For Al2Ga3InAs6 (P31m), the question is which share of As replaced by N brings the shear modulus to 72.36 GPa within 3.00 GPa. Calculations with PET-MAD-S 1.6 in UPET were used to find out. The calculations were limited to the settings 33.3, 66.7, 83.3 and 100 %. Any answer therefore refers to one of these values rather than to a point in between.

The search began with a run at 100 %, giving 106.44 GPa. The first run used the setting at one end of the available range, and the value it gave was too high. This meant that only the settings on one side of it were left to try, so the next run used 83.3 %, which gave 86.28 GPa. A linear estimate from the last two runs puts the target at roughly 72 %, so the next run was at 66.7 %, the closest setting available. It gives 71.39 GPa. As this falls within the tolerance, no further runs were needed.